Biaxial strain in the (0001) plane and the density of Ag (P6_3/mmc)

This entry tracks a search over biaxial strain in the (0001) plane for Ag (P6_3/mmc). The target is a density of 10.36 g/cm³ within 0.02 g/cm³, and each run uses EAM in LAMMPS. Of all possible settings, only -1.2, 0, +1.2 and +2.4 % can be used in a run.

Starting point 0 % yields 10.50 g/cm³. With the value too high and the fact that stretching a crystal usually lowers its density, +1.2 % is the next setting to run. It yields 10.37 g/cm³. Close enough to 10.36 g/cm³. Done after two runs.